## Searching crystals of four elements for a given volume per atom

I wanted to find, among 15 crystals of four elements, one with a volume per atom of 12.419 Å³ give or take 0.600 Å³. Each candidate was calculated in turn with revPBE in SIESTA.

I started from the mean atomic mass, which is known for all candidates:

\begin{tabular}{lrr}
\hline
candidate & structure & mean atomic mass (u) \\
\hline
ZrTi2PdSi4 & Pm & 50.71 \\
CuAgIrRu & P3m1 & 116.18 \\
ScInCu2O4 & P2/m & 43.86 \\
V12FeCoNi2 & Fm-3 & 52.72 \\
Ga4TeSe2S & Cm & 74.56 \\
TiNbCN & R3m & 41.70 \\
TiAlCoIr & Pmmm & 81.50 \\
ZrHfPb2O6 & Fm-3m & 78.01 \\
ZrTiPb2O6 & Fm-3m & 64.95 \\
Al4NiCu2Pt & Pmm2 & 61.10 \\
BaCaNb2O6 & P4/mmm & 45.92 \\
La2YAlO6 & Amm2 & 48.97 \\
ScGeSbTe4 & Cccm & 107.11 \\
Na2TaNbO6 & P4/mmm & 41.58 \\
TiTaSiGe & Cm & 82.38 \\
\hline
\end{tabular}

In earlier results for crystals of four elements, the ones with a higher mean atomic mass mostly had a larger volume per atom, which is what I used here.

The first run, on Ga4TeSe2S, gives 26.803 Å³.

This is too high, so a crystal with a lower mean atomic mass is next: Na2TaNbO6, with 41.58 u. It gives 12.785 Å³.

So this is the crystal I was looking for.